The task is to find the biaxial strain in the (001) plane at which TiO2 (I4_1/amd) has a density of 3.794 g/cm³, to within 0.007 g/cm³. The calculations use Buckingham in LAMMPS. The calculations can be set up for the following settings and no others: -1.2, 0, +1.2 and +2.4 %.

A first run at +1.2 % returns 3.850 g/cm³. It is known that stretching a crystal usually lowers its density. The value so far is too high, so the next run uses +2.4 %, with a result of 3.795 g/cm³. This falls within the tolerance. The search is complete after two runs.